We are looking for a crystal among 12 crystals of space group P-1 that contain fluorine whose minimum direct gap is 1.830 eV, to within 0.080 eV. Each candidate is calculated with HSE06+D3 in VASP, one after the other.

Earlier calculations already give the volume per atom for every candidate. These values are collected here.

| candidate | volume per atom (Å³) |
|---|---|
| PH2C8OF3 | 12.215 |
| H2C8SNF3 | 12.178 |
| PH2C8SF3 | 12.798 |
| AsH2C8SF3 | 13.038 |
| PH2SeC8F3 | 13.190 |
| H2SeC10O2F4 | 12.328 |
| PTeH2C8F3 | 13.819 |
| SiH22C16Br6N2F2 | 12.137 |
| SnH22C16Br6N2F2 | 12.614 |
| H2C10SO2F4 | 12.098 |
| TeH2C10O2F4 | 12.803 |
| PbH22C16Br6N2F2 | 12.808 |

A useful guide comes from earlier results for crystals of space group P-1 that contain fluorine: where the volume per atom is larger, the minimum direct gap is mostly smaller.

1. The search begins with PH2SeC8F3, with a minimum direct gap of 2.273 eV.
2. The target lies lower, so we went to a crystal with a larger volume per atom: PTeH2C8F3, at 13.819 Å³, which gives 1.797 eV.

The result lies close enough to 1.830 eV, which makes this crystal the one we wanted. The search ended after two runs.